Among 8 crystals of space group Fm-3m, we look for one with a mean nearest-neighbour distance of 2.95 Å, within 0.03 Å. The mean nearest-neighbour distance is calculated for one candidate at a time with PET-MAD-S 1.6+D3(BJ) in UPET.

Each candidate comes with a known mean atomic mass, as listed here.

| candidate | mean atomic mass (u) |
|---|---|
| Cs2GeH6 | 38.28 |
| Rb2PtI6 | 125.27 |
| Sr2AlBiO6 | 50.72 |
| Sr2TaAlO6 | 47.92 |
| Ba2SnPbO6 | 69.66 |
| KSbF6 | 34.36 |
| Cs2NiF6 | 48.72 |
| K2AgSbCl6 | 52.05 |

Previous results for crystals of space group Fm-3m point to a pattern. Those with a higher mean atomic mass tend to have a larger mean nearest-neighbour distance, and this pattern steers the search.

1. We start with Cs2GeH6. Its mean nearest-neighbour distance is 2.00 Å.
2. Since the value falls short, the search moves to Ba2SnPbO6, whose mean atomic mass of 69.66 u is higher. It gives 2.24 Å.
3. Too low, so we move to a higher mean atomic mass. The choice is Rb2PtI6, whose mean atomic mass is 125.27 u, and its result is 2.97 Å.

The calculation for Rb2PtI6 gives 2.97 Å, close enough to 2.95 Å, and the search ends after three runs.